To find the thickness of a film with (110) faces that gives MgZnO2 (P4/mmm) a minimum direct gap of 4.43 eV within 0.01 eV, I ran a series of HSE06@PBE calculations with GPAW. I took the structures from an earlier relaxation with LDA. I could run the calculations only at the following settings: 6.3, 8.4, 10.5 and 12.6 Å.

I began at 12.6 Å, which gave 4.56 eV. At the extreme setting used first, the result came out too high. This left settings on one side only, and the following run, at 10.5 Å, gave 4.54 eV. That step moved toward the target without reaching it. The next run, further on at 8.4 Å, gave 4.50 eV. The last step went the right way but not far enough, so I continued to 6.3 Å, which gave 4.43 eV. The result meets the target of 4.43 eV within the tolerance, which ended the search after four runs.

I list the runs here in the order in which they were performed.

| thickness (Å) | minimum direct gap (eV) |
|---|---|
| 12.6 | 4.56 |
| 10.5 | 4.54 |
| 8.4 | 4.50 |
| 6.3 | 4.43 |